Using SIESTA 5.4.2 and PBEsol+D3, we look for the share of Ga replaced by Al at which the calculated lattice parameter c of GaInN2 (R3m) equals 16.4477 Å, allowing a deviation of 0.0090 Å. The set of possible settings is fixed: runs can be made at 0, 33.3, 66.7 and 100 %, but not at any other value.

The first calculation, at 100 %, yields 16.3975 Å. Run one took an extreme setting and fell short. Settings on one side are all that is left. Trying 33.3 % gives 16.5110 Å. If we draw a straight line through the two most recent results, it meets the target near 70 %. We therefore run at 66.7 %, the closest setting we can use, and get 16.4513 Å. This meets the target of 16.4477 Å within the tolerance, and the search is complete.